For IrSn2 (fluorite), the pressure is to be found at which the maximum zone-centre phonon frequency without LO shift comes to 146.56 cm⁻¹, with a tolerance of 0.50 cm⁻¹. The runs are done with PET-OMat-S in UPET. Runs may be carried out at 0, 1, 2 and 3 GPa, and at no other settings.

A first run at 0 GPa gives 139.34 cm⁻¹. Too low a value was returned by the first run, made at an extreme setting. This left settings on a single side, of which 2 GPa was taken next. It gave 144.92 cm⁻¹. From a straight line through the last two results, the target is expected near 2.6 GPa. The run is made at 3 GPa and gives 147.46 cm⁻¹. The search ends without a setting inside the tolerance. Of the two neighbouring settings 2 GPa and 3 GPa, whose results enclose the target of 146.56 cm⁻¹, the closer one is 3 GPa, at 147.46 cm⁻¹. Linear interpolation between them places 146.56 cm⁻¹ at about 2.6 GPa.